**Crystals that contain palladium selected by formation energy**

Calculations with PBEsol in GPAW, carried out for one candidate at a time, are used to find which of 12 crystals that contain palladium has a formation energy of −0.351 eV/atom within 0.020 eV/atom.

Values of volume per atom for the candidates, obtained in earlier calculations, are collected in the table below.

| candidate | structure | volume per atom (Å³) |
|---|---|---|
| Fe2CoPd | P4/mmm | 12.206 |
| HfPd4Ge | P-6m2 | 15.658 |
| LiIn2Pd | Heusler | 17.261 |
| Ni3Pd | Cu3Au type | 11.557 |
| Y2InPdSi4 | P4/mmm | 18.087 |
| CoNiPd2Si2Sn2 | Pm | 15.630 |
| SrYPd4C4 | F222 | 14.337 |
| NiCu4PdSn2 | Pmm2 | 13.919 |
| PdSn | CsCl type | 18.142 |
| MnCoPd3Pt3 | P-4m2 | 14.212 |
| Au2PdSn | Heusler | 17.616 |
| Fe2CoPd | P-6m2 | 12.224 |

In earlier work on crystals that contain palladium, crystals with a larger volume per atom were mostly found to have a lower formation energy. The search uses this tendency to select candidates.

1. The search begins with MnCoPd3Pt3, whose formation energy comes out as −0.108 eV/atom.
2. Since the result is too high, HfPd4Ge is chosen next for its larger volume per atom (15.658 Å³). Its calculation yields −0.539 eV/atom.
3. Following a straight line through the two most recent results leads to a volume per atom near 15.027 Å³. The next candidate is therefore CoNiPd2Si2Sn2, at 15.630 Å³, giving −0.353 eV/atom.

This crystal thus meets the target of −0.351 eV/atom within the tolerance and ends the search after three runs.